**A search among crystals of space group I-4 for a given effective hole mass**

The goal was to identify which of 10 crystals of space group I-4 has an effective hole mass of 1.2 mₑ to within 0.1 mₑ. For this purpose, the effective hole mass was calculated with PBEsol in Quantum ESPRESSO, one candidate after another.

For each candidate, the band gap obtained in earlier calculations is given in the table below.

```json
[
  {"candidate": "ZrHfSiGeO8", "band gap (eV)": 4.3},
  {"candidate": "AlGaCu2S4", "band gap (eV)": 1.2},
  {"candidate": "LaYV2O8", "band gap (eV)": 2.8},
  {"candidate": "Si5PbN8", "band gap (eV)": 2.1},
  {"candidate": "BaWMoPbO8", "band gap (eV)": 3.4},
  {"candidate": "MgZn4O5", "band gap (eV)": 1.1},
  {"candidate": "In2CdSe4", "band gap (eV)": 0.8},
  {"candidate": "MgCdGe2P4", "band gap (eV)": 1.3},
  {"candidate": "MgZnSi2As4", "band gap (eV)": 1.1},
  {"candidate": "Al2HgTe4", "band gap (eV)": 1.0}
]
```

For crystals of space group I-4, a larger band gap has mostly been found alongside a larger effective hole mass in earlier results, which informed the order in which candidates were examined. The search started with ZrHfSiGeO8, whose effective hole mass comes out as 1.5 mₑ. As the value lies above the target, the search continued with BaWMoPbO8, which has a smaller band gap of 3.4 eV and gives 2.8 mₑ. Against the rule of thumb, BaWMoPbO8 yields a value further from the target, so the band gap alone cannot account for the trend. We continued with the candidates still left. As the value lies above the target, the search continued with AlGaCu2S4, which has a smaller band gap of 1.2 eV and gives 0.5 mₑ. Going by a linear estimate through the last two results, the target lies at a band gap near 1.9 eV. Among the remaining crystals, Si5PbN8 is closest with 2.1 eV, and it gives 1.2 mₑ. Its value matches the target of 1.2 mₑ within the tolerance, so this is the crystal that was sought.